SiC5 (P3m1): the biaxial strain in the (0001) plane that gives a chosen in-plane stress

The in-plane stress of SiC5 (P3m1) should reach −10.362 GPa within 1.000 GPa. The biaxial strain in the (0001) plane is varied to find the point. Method: PET-OMat-S, program: UPET. Calculations can be done for -1.5, -0.75, +0.75 and +1.5 % and for no other settings.

Run 1, at +0.75 %: 5.144 GPa. Current value: too high. Since more stretching needs more tensile stress, the search moves toward −1.5 %. The run at −1.5 % gives −10.666 GPa. The value is within the tolerance. The target was −10.362 GPa. Runs made: two runs. Exactly −10.362 GPa corresponds to about −1.457 %, interpolated between runs.